Among 13 crystals of four elements, one with a maximum zone-centre phonon frequency without LO shift of 333.89 cm⁻¹ within 20.00 cm⁻¹ is sought. PET-OMat-S calculations in UPET treat one candidate at a time. Known values of mean atomic mass for all candidates:

| candidate | structure | mean atomic mass (u) |
|---|---|---|
| AlCoAgIr | F-43m | 96.5 |
| AgGe2BiP4 | I-4 | 73.3 |
| CuAgAs2Te2 | Pmn2_1 | 96.1 |
| Ti4Al3CoCu8 | P4/mmm | 52.5 |
| MgTi4CoO8 | F-43m | 28.8 |
| ScGeSbS4 | I-4m2 | 52.5 |
| InAu2SnSb | P3m1 | 149.8 |
| HfMnNi2O6 | R3 | 44.7 |
| AlInB2Sb4 | Cm | 81.3 |
| Zn4Cd4SeS7 | P3m1 | 63.4 |
| TaW2MoP4 | Amm2 | 96.1 |
| Zn6Te3Se2S | P3m1 | 80.4 |
| Co2NiPtAs2 | P-62m | 86.9 |

Among crystals of four elements, a higher mean atomic mass has mostly gone with a lower maximum zone-centre phonon frequency without LO shift in earlier results. The choice of the next candidate relies on this, within crystals of four elements only.

Starting with InAu2SnSb, the calculated maximum zone-centre phonon frequency without LO shift is 128.99 cm⁻¹. Too low: the search moves to a lower mean atomic mass, choosing AlCoAgIr (96.5 u). The result is 260.82 cm⁻¹. The last two results, joined by a straight line, point to a mean atomic mass of about 67.0 u. Of the remaining crystals, Zn4Cd4SeS7 (63.4 u) is nearest, with 316.71 cm⁻¹. The value lies within the tolerance, so this crystal is the answer to the search.